**How the biaxial strain in the (001) plane controls the volume per atom of TiTa2NbC4 (P2/m)**

In this exercise we ask at which biaxial strain in the (001) plane the volume per atom of TiTa2NbC4 (P2/m) reaches 10.998 Å³, within 0.010 Å³. We answer the question with PET-MAD-S 1.6 calculations in UPET 0.3.1. For this task, the runs have been set up at -0.75, 0, +0.75 and +1.5 % and at no other settings.

At 0 %, where we start, the calculation gives 10.904 Å³. Our current result is too low, and we know that stretching a crystal usually gives it more volume. This tells us which side of the range to search, and the next run, with +0.75 %, gives 11.003 Å³. This lies within the tolerance of the target, so the search ends here.